Matching a wanted mean nearest-neighbour distance within a set of crystals that contain gold

Which of 11 crystals that contain gold has a mean nearest-neighbour distance of 2.9412 Å, within 0.0100 Å? The mean nearest-neighbour distance is calculated for one candidate at a time, with CHGNet 0.3.0 in the chgnet package.

The candidates and their known mean atomic masses are listed below.

| candidate | structure | mean atomic mass (u) |
|---|---|---|
| AuPdSn2 | P-3m1 | 135.20 |
| ZrAu2 | I4/mmm | 161.72 |
| ErAuSn | half-Heusler | 160.98 |
| LaAu2Si2 | I4/mmm | 117.80 |
| K2AuWF6 | Fm-3m | 57.30 |
| Mg2Au3 | P-3m1 | 127.90 |
| ZnAu | Pmma | 131.18 |
| In4CoAu | R-3m | 119.20 |
| CaAu5 | F-43m | 170.82 |
| CuAu | P4/mmm | 130.26 |
| AuPd3 | Cmmm | 129.06 |

For crystals that contain gold, earlier results link the mean atomic mass and the mean nearest-neighbour distance. A higher mean atomic mass mostly means a larger mean nearest-neighbour distance. The choice of candidates follows this rule.

The search begins with AuPdSn2. Its mean nearest-neighbour distance is 2.7993 Å. Since the value is too low, we move to a higher mean atomic mass. The candidate is ZrAu2 (161.72 u), which gives 2.9121 Å. A straight line through the last two points suggests a mean atomic mass of about 168.56 u. The candidate left that comes nearest is CaAu5, with 170.82 u. It gives 2.9440 Å. The target of 2.9412 Å is met by CaAu5, with 2.9440 Å, after three runs.